Using PBE in Quantum ESPRESSO 7.5, we search 11 crystals that contain germanium for one with a minimum direct gap of 2.40 eV, allowing a deviation of 0.09 eV. Candidates are calculated one at a time. Note the two steps: the structures were relaxed with PBEsol, and the properties were calculated afterwards with a different method.

Before the search begins, the mean atomic mass is known for every candidate. The table lists these values.

| candidate | mean atomic mass (u) |
|---|---|
| Mg2SiGeO6 (R3) | 24.53 |
| MgGeO3 (R32) | 28.99 |
| SiGe5N8 (Pm) | 35.95 |
| TiGeO4 (P-42_1m) | 30.75 |
| Ti3GeO8 (C2) | 28.69 |
| SiGeSn2O8 (I-4) | 38.84 |
| TiGeC2 (P3m1) | 36.13 |
| SiGe (Pm) | 50.36 |
| Si2GeSnO8 (Immm) | 31.29 |
| Si3GeC4 (P3m1) | 25.62 |
| CsGeCl3 (R3m) | 62.38 |

The choice of candidate is guided by earlier results for crystals that contain germanium, in which a higher mean atomic mass mostly came with a smaller minimum direct gap.

A first calculation for SiGe gives 0.62 eV.

Too low. The next choice is SiGe5N8, with a lower mean atomic mass of 35.95 u, and it yields 2.58 eV.

The linear estimate from the last two results is a mean atomic mass of about 37.27 u. The closest remaining candidate is TiGeC2, with 36.13 u, and it yields 1.44 eV.

After three runs, the search ends without a match. From the results so far and the rule that guided the search, the crystal we are looking for should have a mean atomic mass between 35.95 u and 36.13 u. However, none of the untried candidates falls in that range. The closest result was that of SiGe5N8, at 2.58 eV.